I looked for the pressure at which CuPt (R-3m) has a mean nearest-neighbour distance of 2.6149 Å, within 0.0040 Å. The runs used PBE in SIESTA 5.4.2. Keep in mind that the settings are limited to 0, 5, 10, 15 and 20 GPa.

The starting point was 0 GPa, which gave 2.6745 Å. So far the value is too high. Since pressure usually brings the atoms closer together, the next setting should be 5 GPa. It gives 2.6518 Å. A linear estimate from the last two runs puts the target near 13.1 GPa. I used 15 GPa, the closest setting available. The result was 2.6126 Å. This lies within the tolerance of the target. The search took three runs.